We sought the biaxial strain in the (001) plane at which the volume per atom of CdTe (zinc blende) reaches 33.030 Å³, within 0.010 Å³, using LDA calculations in Quantum ESPRESSO 7.5. Runs are available at 0, +0.5, +1 and +1.5 % and at no other settings.

The first run, at 0 %, gives 32.936 Å³.

The value obtained so far is too low. Since stretching a crystal usually gives it more volume, the next run was made at +0.5 %, which gives 33.036 Å³.

With the target of 33.030 Å³ now matched within the tolerance, the search ends after two runs.

Exactly 33.030 Å³ would be expected near +0.470 %, as estimated by interpolation between the runs.